The target is a phonon-limited hole mobility at 300 K along the stress of 49.16 cm²/(V s) (within 0.60 cm²/(V s)) for BaTe (rock salt). Calculations with PBEsol in Quantum ESPRESSO locate the required strain along [110] under uniaxial stress. For the mobility, the bands were fitted to HSE06 in VASP, and the electron–phonon couplings come from a GGA in Quantum ESPRESSO. Within this study, simulations are restricted to -1.5, -0.75, 0 and +0.75 %.

Initially, at 0 %, the value is 39.41 cm²/(V s). Below target after one run, the search continues at +0.75 %, with a result of 37.69 cm²/(V s). The wrong direction was taken last time. A run at -1.5 % returns 48.83 cm²/(V s). The result agrees with the target of 49.16 cm²/(V s) within the tolerance, and the search is complete.

The complete sequence of calculations is summarized in the following table, in order of execution.

```
strain (%)	phonon-limited hole mobility at 300 K along the stress (cm²/(V s))
0	39.41
0.75	37.69
-1.5	48.83
```